The pressure at which the lattice parameter c of Sn6SeS5 (Amm2) reaches 11.285 Å, within 0.010 Å, is determined from calculations with PBEsol in VASP. Only the settings 0, 0.5, 1 and 2 GPa could be sampled in the runs.

A first run at 0 GPa gives 11.358 Å.

The last value was found to be too high. This points to the side of 0.5 GPa, because pressure usually shortens the lattice parameters, and a value of 11.284 Å was obtained with that setting. Since the deviation from 11.285 Å is within the tolerance, this setting was accepted and the search was terminated after two runs.